This record addresses the following question: which of 11 films with (11-20) faces that contain carbon has an electron affinity of 3.93 eV, within 0.04 eV? The electron affinity is calculated for one candidate at a time with PBEsol in GPAW. Earlier calculations give the following values of band gap for the candidates.

```
candidate,crystal structure,film,band gap (eV)
SiC(11-20),wurtzite,"7.7 Å, H-capped",2.89
LiBC(11-20),P6_3/mmc,5.5 Å,0.89
TiSiC2(11-20),P6_3mc,6.4 Å,0.83
SiGe2C(11-20),P3m1,7.0 Å,0.24
SiGe5C2(11-20),P3m1,9.0 Å,0.17
TiSi3C4(11-20),P3m1,6.3 Å,0.99
SnGeSiC(11-20),R3m,3.7 Å,0.83
Al2CS(11-20),P3m1,5.2 Å,0.79
Si2Ge2SnC(11-20),P3m1,3.8 Å,0.57
Si2PbC3(11-20),P3m1,9.9 Å,0.46
VGaC2(11-20),R3m,6.5 Å,0.48
```

Among films with (11-20) faces that contain carbon, a larger band gap has mostly gone with a smaller electron affinity in earlier results, and the search uses this as a guide. For LiBC(11-20), the first crystal calculated, the electron affinity is 3.39 eV. Too low, so the search moves to a smaller band gap. SiGe2C(11-20), with 0.24 eV, gives 4.33 eV. A linear estimate from the last two results places the target near a band gap of 0.52 eV. The closest remaining candidate is VGaC2(11-20), at 0.48 eV, which yields 3.91 eV. The search therefore ends with this crystal, having required three runs in total.